The task is to pick, from 10 films that contain strontium, a crystal whose ionisation energy is 2.256 eV, within 0.200 eV. The ionisation energy is computed with PBEsol in CP2K 2026.2, one candidate after another. Before these calculations, the structures had been relaxed with a different method, r2SCAN. The band gap values below come from earlier calculations, one for each candidate.

| candidate | crystal structure | film | band gap (eV) |
|---|---|---|---|
| Sr2TaGaO6(100) | I4/m | 11.1 Å | 3.3 |
| RbSrCO3F(11-20) | P-6m2 | 5.3 Å | 3.5 |
| SrCaCu2P2(11-20) | P-3m1 | 8.0 Å | 0.7 |
| Sr2ZrTiO6(100) | I4/m | 11.2 Å | 2.9 |
| SrCaSb(100) | I4/mmm | 4.8 Å | 0.3 |
| SrZrO3(001) | Pnma | 8.6 Å | 3.5 |
| BaSrO2(11-20) | P-6m2 | 9.1 Å | 1.1 |
| SrF2(111) | fluorite | 6.6 Å | 6.5 |
| Sr3P4(010) | Fdd2 | 8.6 Å | 1.0 |
| Sr2MgWO6(100) | I4/m | 11.0 Å | 1.9 |

For films that contain strontium, earlier results show that those with a larger band gap mostly have a higher ionisation energy. That helps decide which candidate to try next.

I started with SrCaCu2P2(11-20), whose ionisation energy comes out as 3.522 eV. That is too high, so the next candidate should have a smaller band gap: SrCaSb(100), with 0.3 eV. It gives 2.421 eV. That is within tolerance, so this crystal is the answer to the search.